Task: among 11 crystals of three elements, find one with a minimum direct gap of 0.96 eV, within 0.07 eV. Method: PBE+SOC. Program: GPAW. One candidate per run. The structures used here come from a relaxation with PBEsol. That step came first.

The table gives the known mean atomic mass of each candidate.

| candidate | mean atomic mass (u) |
|---|---|
| GaAlAs2 (Pmn2_1) | 62 |
| CdSnP2 (I-42d) | 73 |
| GaIn2P3 (Imm2) | 65 |
| Ga3SbP2 (I-4m2) | 65 |
| CsK3Se6 (Cm) | 72 |
| Cu4BrCl3 (P3m1) | 55 |
| BaTiO3 (P4mm) | 47 |
| Sc3GaO6 (R3) | 30 |
| SiSnC2 (P-4m2) | 43 |
| AgHF2 (R-3m) | 37 |
| Y2GaN3 (P3m1) | 48 |

Among crystals of three elements, a higher mean atomic mass mostly goes with a smaller minimum direct gap, according to earlier results. We use this to choose the next candidate.

Start with BaTiO3. The run gives 2.22 eV.

This is too high. The next choice is GaAlAs2, whose mean atomic mass is higher, at 62 u. It gives 1.12 eV.

The last result is too high, so the search moves to a higher mean atomic mass. GaIn2P3 (65 u) gives 0.91 eV.

It meets the target of 0.96 eV within the tolerance. The search stops after three runs.